Our question: among 12 point defects in crystals that contain aluminium, which one has a defect formation energy of 0.5 eV, to within 0.1 eV? Each candidate is calculated separately with PET-OMat-S in UPET 0.3.1.

Earlier calculations give the maximum shift of a host atom for every candidate, as shown in the following table.

| candidate | crystal structure | defect | max. shift of a host atom (Å) |
|---|---|---|---|
| GaAl3As4 | R3m | As vacancy (site 2 of 4), −2% biaxial strain in the (0001) plane, cell of 31 atoms | 0.21 |
| AlGa2P3 | P3m1 | Al interstitial, cell of 25 atoms | 2.20 |
| Ta2NbAl9 | C2/m | N interstitial, cell of 37 atoms | 0.16 |
| ScAl2InN4 | I-4 | Sc-on-In antisite, cell of 32 atoms | 0.07 |
| Al5InN6 | P2/m | Al vacancy (site 3 of 3), cell of 23 atoms | 0.11 |
| Al5Co | P2/m | Al-on-Co antisite, cell of 36 atoms | 0.13 |
| Zr5Al2C3 | R-3m | C vacancy (site 1 of 2), cell of 29 atoms | 0.08 |
| AlIr | CsCl type | Al-on-Ir antisite, cell of 32 atoms | 0.05 |
| Al7Cu | C2/m | Cu-on-Al antisite (site 2 of 4), cell of 24 atoms | 0.04 |
| AlInSbAs | Pmm2 | In vacancy, cell of 31 atoms | 0.58 |
| Al2InAs3 | P3m1 | In interstitial, cell of 55 atoms | 0.33 |
| Sc3AlIn2N6 | P31m | N interstitial, cell of 37 atoms | 0.22 |

Earlier results for point defects in crystals that contain aluminium show that those with a larger maximum shift of a host atom mostly have a higher defect formation energy. We can use this to guide our choice.

1. Starting with the Al-on-Co antisite in Al5Co, we get a defect formation energy of 0.2 eV.
2. We are below the target, so we go to the As vacancy in GaAl3As4, whose maximum shift of a host atom of 0.21 Å is larger. This gives 3.4 eV.
3. To bring the value down toward the target, we try the N interstitial in Ta2NbAl9, with a smaller maximum shift of a host atom of 0.16 Å. The result is 0.6 eV.

This lies within the tolerance, so the search ends with this crystal.